The aim is to find the pressure that brings the density of Zr4HfO10 (Immm) to 7.27 g/cm³ with a tolerance of 0.02 g/cm³. Calculations are carried out at the PET-OMAD-S level in UPET. No settings other than 0, 3, 6 and 12 GPa were included in the calculations.

At 12 GPa, the first run returns 7.55 g/cm³.

The result to date is too high. It is established that pressure raises the density, so the search continues with 3 GPa, for which a value of 7.32 g/cm³ is obtained.

From a linear estimate through the last two points, the target should lie at roughly 1.0 GPa. At 0 GPa, the closest available setting, we obtain 7.24 g/cm³.

The target of 7.27 g/cm³ is bracketed by the neighbouring settings 0 GPa and 3 GPa, but both results lie outside the tolerance. The best available setting is 0 GPa, which gives 7.24 g/cm³, and a straight-line interpolation puts the target at approximately 1.1 GPa.

The table below collects every run reported here, in the sequence in which it was performed.

```
pressure (GPa)	density (g/cm³)
12	7.55
3	7.32
0	7.24
```